We determine, through calculations with PET-OMat-S+D3(BJ) in UPET, the pressure at which the lattice parameter a of Y3TaO7 (Cmcm) equals 7.3367 Å within 0.0100 Å. Runs were possible at 0, 4, 8 and 16 GPa and at no other settings, which limits the question to these points.

We begin at 0 GPa, which yields 7.4052 Å. The value so far was too high. Because pressure usually shortens the lattice parameters, the next run used 4 GPa, which gave 7.3346 Å. This lies within the tolerance, so the search ends here. Between the calculated points, a value of exactly 7.3367 Å would correspond to about 3.88 GPa.